Looking for the right Young's modulus among crystals of space group Pmm2 that contain sulfur

Among 9 crystals of space group Pmm2 that contain sulfur, we calculate the Young's modulus of one candidate at a time with PET-MAD-S 1.6+D3(BJ) in UPET, looking for one within 2 GPa of 61 GPa.

The volume per atom of every candidate is known from previous calculations. Here they are:

| candidate | volume per atom (Å³) |
|---|---|
| MgCd3Te2SeS | 29.80 |
| Zn3HgSe2S2 | 22.29 |
| Be3HgSe2S2 | 18.01 |
| Mg3CdTe2SeS | 28.83 |
| Zn2Cd2TeS3 | 24.04 |
| Mg4Te2SeS | 28.27 |
| Cd2Hg2SeS3 | 26.18 |
| WMo3Se2S6 | 18.51 |
| WMo3S8 | 17.87 |

For crystals of space group Pmm2 that contain sulfur, earlier results show that volume per atom and Young's modulus tend to move in opposite directions: a larger volume per atom mostly means a lower Young's modulus. We use this to pick the next candidate.

WMo3S8 goes first, and its Young's modulus comes out at 110 GPa. That is too high, so the next pick has a larger volume per atom: Zn2Cd2TeS3, at 24.04 Å³. It gives 59 GPa. This is the crystal we were looking for.